Search among crystals that contain oxygen for a chosen volume per atom

Among 10 crystals that contain oxygen, one is sought whose volume per atom lies within 0.4 Å³ of 7.2 Å³. Candidates are calculated one after the other, using PBE in the unnamed plane-wave code. Known values of mean atomic mass for the candidates:

```
candidate         mean atomic mass (u)
Zn5BiO (P3m1)                     78.8
Ta4O (Im-3m)                     148.0
Be4Cd4Te5O3 (P1)                  73.2
Ge2SbO (P6/mmm)                   70.8
HfO2 (Amm2)                       70.2
Hf6Al2O15 (P2)                    59.3
MgO (P2_1)                        20.2
InCu3O3 (P-6m2)                   50.5
CO2 (P3_121)                      14.7
SnO2 (Pbcn)                       50.2
```

Within crystals that contain oxygen, the volume per atom is mostly larger where the mean atomic mass is higher. Earlier results show this trend. It guides which candidate comes next.

First candidate: Be4Cd4Te5O3, with a volume per atom of 28.1 Å³.

Above the target. The search turns to CO2, whose mean atomic mass is 14.7 u, a lower value. Its result is 7.4 Å³.

The crystal meets the target. No further candidates are needed.